# Selecting from crystals that contain oxygen by density

The aim is to find, among 11 crystals that contain oxygen, a crystal whose density is within 0.20 g/cm³ of 9.43 g/cm³. Each candidate is calculated in turn with SevenNet-0+D3(BJ) in SevenNet 0.13.0.

Each candidate's mean atomic mass, already known, is listed in the table.

| candidate | mean atomic mass (u) |
|---|---|
| PbGeO3 (cubic perovskite) | 66 |
| GeSnO4 (Pmmm) | 43 |
| BaSr2MgSi2O8 (P-3m1) | 37 |
| ZrO2 (rutile) | 41 |
| SnSiO4 (P-6m2) | 35 |
| NaZr2BiO6 (P4/mmm) | 51 |
| KSbO3 (R-3) | 42 |
| ZrO2 (P2_1/c) | 41 |
| NbCuO3 (R-3c) | 41 |
| CaSn2PbO6 (P4/mmm) | 58 |
| AlAsO4 (P3_121) | 28 |

Since earlier results for crystals that contain oxygen show that a higher mean atomic mass mostly goes with a higher density, the choice follows this trend. We start with BaSr2MgSi2O8, whose density comes out as 4.67 g/cm³. The value falls short of the target, so PbGeO3, with a higher mean atomic mass of 66 u, comes next and gives 9.40 g/cm³. It is thus the crystal sought, identified after two runs.